Finding the biaxial strain in the (001) plane for a set mean nearest-neighbour distance in Mg3CdSe2S2 (Cmm2)

This entry finds the biaxial strain in the (001) plane at which the mean nearest-neighbour distance of Mg3CdSe2S2 (Cmm2) reaches 2.5343 Å, within 0.0006 Å. Calculations with PBE in SIESTA supply each value. Only the settings -0.75, 0, +0.75 and +1.5 % are available for this search.

The search begins at +1.5 %, which yields 2.5415 Å. So far the result is too high, and stretching a crystal usually moves its atoms apart. The next run therefore uses 0 % and yields 2.5341 Å. With this result inside the tolerance, the search concludes after two runs.